### Finding the biaxial strain in the (001) plane that gives AlAs (zinc blende) a target band gap

Calculations with HSE06@PBE in GPAW 26.7.0 are used to find the biaxial strain in the (001) plane at which AlAs (zinc blende) has a band gap of 1.86 eV, within 0.02 eV. Before these calculations, all structures had been relaxed with PBEsol. Only the settings -3, -2, -1 and 0 % are supported for runs.

The search starts at 0 %, where the result is 2.09 eV. With the first run at an end of the range and its value too high, only one direction is left to explore. The workflow continues with -2 %: 1.92 eV. Drawing a straight line through the last two results puts the target near -2.7 %. The next run uses -3 % and gives 1.83 eV. Between -3 % and -2 % the result passes the target of 1.86 eV, but both values stay outside the tolerance and no further setting is available. The best result is 1.83 eV, at -3 %. A straight line through the two results reaches the target at about -2.7 %.

For reference, the runs described above appear below in the order of execution.

```
strain (%)  band gap (eV)
0                    2.09
-2                   1.92
-3                   1.83
```